Search over shear strain between [100] and [001] for a chosen band gap of Si5Ge (Imm2)

Target: a band gap of 0.63 eV for Si5Ge (Imm2), within 0.01 eV. Calculations with r2SCAN in GPAW search over shear strain between [100] and [001]. Runs can be made at 0, +1.2, +2.4 and +3.6 % and at no other settings.

At 0 %, the result is 0.76 eV. The first run used the extreme setting and gave a value that is too high, so only settings on one side remain. The next is +2.4 %, which gives 0.63 eV. This is within tolerance of the target, 0.63 eV, and the search ends after two runs.